The question in this part is which of 8 crystals of three elements has a longitudinal speed of sound of 5.38 km/s, within 0.20 km/s, where the longitudinal speed of sound is calculated for one candidate at a time with PBEsol in VASP.

The table below gives the volume per atom for each candidate, taken from earlier calculations.

| candidate | structure | volume per atom (Å³) |
|---|---|---|
| BeSnP2 | I-42d | 19.528 |
| Hg2TeS | P3m1 | 29.962 |
| ZnCd2Se3 | P3m1 | 26.228 |
| La4As3N | Pm-3m | 26.265 |
| B2CS | I-42d | 8.708 |
| Ga5Sb4As | Cm | 27.310 |
| Mg3Te2S | I-4m2 | 29.270 |
| TiSnO4 | Cmmm | 11.292 |

Previous results for crystals of three elements reveal a tendency for a larger volume per atom to accompany a lower longitudinal speed of sound, and the candidates were chosen with this in mind.

1. The first candidate is TiSnO4, whose longitudinal speed of sound comes out as 7.77 km/s.
2. As this is too high, a crystal with a larger volume per atom was needed, so BeSnP2 (volume per atom of 19.528 Å³) came next and gave 6.03 km/s.
3. Because the last result is too high, ZnCd2Se3 was taken next, as its volume per atom of 26.228 Å³ is larger, and the calculation gives 3.78 km/s.

Over three runs, no crystal with the desired properties turned up. According to the guiding rule and the values computed along the way, the volume per atom of the wanted crystal ought to lie between 19.528 Å³ and 26.228 Å³, but none of the remaining candidates does. The nearest value we reached was BeSnP2's, at 6.03 km/s.